## Locating the share of Li replaced by Na at which LiH (rock salt) attains a given electronic permittivity

To establish the share of Li replaced by Na that gives LiH (rock salt) an electronic permittivity of 3.6 (tolerance 0.1), a series of PBEsol calculations was performed with VASP 6.6.1. Runs are available at 0, 25, 50, 75 and 100 % and at no other settings.

An initial calculation at 75 % returned 3.4. With the value too low and only one run available, the direction was uncertain, so a second calculation was carried out at 25 %. It gave 4.0.

A straight line through the last two points reaches the target at about 58 %. The nearest available setting is 50 %, which gave 3.6. With this value inside the tolerance, the search was concluded.